We look for the strain along [111] under uniaxial stress at which Ba (bcc) has a uniaxial stress of -0.42 GPa. A deviation of up to 0.06 GPa is accepted. Each run is an optB86b-vdW calculation with VASP. Runs can be done at -2.4, -1.2, +1.2 and +2.4 % and nowhere else. Any answer has to come from one of these settings.

Run 1 is at +2.4 % and gives 0.54 GPa. So far the result is too high. From physics, more stretching needs more tensile stress. The next setting is chosen on the side this points to. +1.2 % gives 0.28 GPa. The last two runs suggest, by a straight line, a setting of about -2.0 %. The closest we can use is -2.4 %. It gives -0.62 GPa. A linear estimate from the last two points puts the target near -1.6 %. We run -1.2 %, the closest setting. It gives -0.30 GPa. The target of -0.42 GPa lies between the results for -2.4 % and -1.2 %. These two settings are neighbours. Neither result falls within the tolerance. The nearest is -1.2 %, at -0.30 GPa. A linear estimate puts the matching setting at about -1.6 %.